## Search over pressure for a chosen lattice parameter a of GaAl3N4 (P-43m)

At what pressure does the lattice parameter a of GaAl3N4 (P-43m) come to 4.367 Å within 0.005 Å? I determined this with PBEsol calculations in VASP. The available runs cover 0, 4, 8, 12 and 16 GPa and nothing in between.

Starting at 0 GPa, I obtain 4.407 Å. With the value too high, I used what is known from physics: pressure usually shortens the lattice parameters. That pointed me to 8 GPa, and the run gave 4.352 Å. Drawing a straight line through the last two results puts the target at about 5.8 GPa. At 4 GPa, the nearest setting I can use, the result is 4.378 Å. This search has no successful setting. Between the neighbouring settings 4 GPa and 8 GPa the result passes the target of 4.367 Å, but neither run lands within the tolerance. I record 4 GPa, at 4.378 Å, as the closest. A straight line between the two results crosses the target at about 5.7 GPa.